The search is for a crystal among 10 films with (110) faces that contain hafnium whose density of states near the Fermi level is 1.2 states/eV per atom within 0.1 states/eV per atom. Calculations with r2SCAN in VASP are done for one candidate at a time.

Earlier calculations provide mean nearest-neighbour distance for all candidates, as summarised below.

```
candidate       crystal structure    film  mean nearest-neighbour distance (Å)
HfTiN2(110)                P4/mmm   4.4 Å                                 2.12
HfTaB2(110)                P4/mmm   4.7 Å                                 2.29
SrHf5(110)                   P2/m   8.3 Å                                 2.97
HfTiCN(110)                P4/mmm   6.6 Å                                 2.16
Hf2Ni3Si4(110)               Cmce   4.8 Å                                 2.34
ZrHf2CN2(110)                I4mm   6.8 Å                                 2.22
HfRu(110)               CsCl type   4.5 Å                                 2.64
HfAl(110)                    Cmcm  12.3 Å                                 2.73
HfTiNbC3(110)                I4mm   4.5 Å                                 2.15
HfNbC2(110)                P4/mmm   9.1 Å                                 2.20
```

Among films with (110) faces that contain hafnium, mean nearest-neighbour distance and density of states near the Fermi level mostly rise together according to earlier results. This trend was used to pick the next candidate. For Hf2Ni3Si4(110), taken as the first candidate, 0.5 states/eV per atom is obtained. The value is too low. A candidate with a larger mean nearest-neighbour distance, SrHf5(110) at 2.97 Å, was calculated next and yields 1.2 states/eV per atom. With the target of 1.2 states/eV per atom matched within tolerance, the search ends at this crystal after two runs.